## Searching crystals that contain lutetium for a target longitudinal speed of sound

The search covers 10 crystals that contain lutetium and looks for a longitudinal speed of sound of 5.3 km/s ± 0.1 km/s. Each candidate gets its own PBEsol calculation in VASP 6.6.1.

From earlier calculations, the candidates have the following volumes per atom:

```
candidate            volume per atom (Å³)
Rb2LuYMg8Sb8 (C2/m)                28.974
LuScInN3 (Imm2)                    12.264
LaLuO3 (P6_3/mmc)                  15.834
LiLuCu2 (Heusler)                  16.087
LuB2 (P6/mmm)                      10.915
LuYTa2O8 (P2)                      11.830
LuTi3N4 (Pm-3m)                    10.207
LuPt3 (Cu3Au type)                 16.148
Lu2HgS4 (spinel)                   23.621
LuPd2Sn (Heusler)                  18.151
```

The choice follows a trend seen in earlier results for crystals that contain lutetium. Those with a larger volume per atom mostly have a lower longitudinal speed of sound. The search begins with Rb2LuYMg8Sb8, whose longitudinal speed of sound is 4.1 km/s. The result stays under the target. The next candidate, Lu2HgS4, has a smaller volume per atom (23.621 Å³) and gives 3.9 km/s. Contrary to the guide, the result for Lu2HgS4 drifts from the target. The volume per atom is only part of the picture. Since the value is too low, we choose LuPd2Sn, whose volume per atom is smaller at 18.151 Å³. Its result is 3.9 km/s. Since the value is too low, we choose LuScInN3, whose volume per atom is smaller at 12.264 Å³. Its result is 6.4 km/s. The last two results, joined by a straight line, call for a volume per atom near 14.854 Å³. Among the candidates left, LaLuO3 at 15.834 Å³ comes nearest and gives 5.4 km/s. The result matches the target of 5.3 km/s within the tolerance. This is the crystal the search looks for.